The question here is which of 12 crystals that contain magnesium has an electronic permittivity of 4.663, within 0.080. The electronic permittivity is calculated one candidate at a time with PBE in VASP. The table below gives the band gap of the candidates, as obtained in earlier calculations.

```
candidate    structure  band gap (eV)
MgTiO3             R-3          3.564
Mg3ZnSe4            Cm          2.006
Na2MgC2O6          R-3          4.434
Mg2SeS           P-4m2          2.750
SrMg2P2          P-3m1          1.454
MgSi2SnO7           C2          3.302
MgSc4ZnN4F4      F-43m          1.849
Mg3CdSe4         P-43m          1.930
Mg2TaAlO6       P4/mmm          1.698
MgS               P3m1          3.371
Mg2ZnCdS4        I-42m          2.283
MgSe            P6_3mc          2.546
```

Among crystals that contain magnesium, a larger band gap has mostly gone together with a lower electronic permittivity in earlier results. The search uses this as a guide.

1. The first candidate is Mg2SeS, and its electronic permittivity comes out as 4.344.
2. This is too low, so a crystal with a smaller band gap is next: MgSe, whose band gap is 2.546 eV. It gives 4.642.

It matches the target of 4.663 within the tolerance, and the search stops after two runs.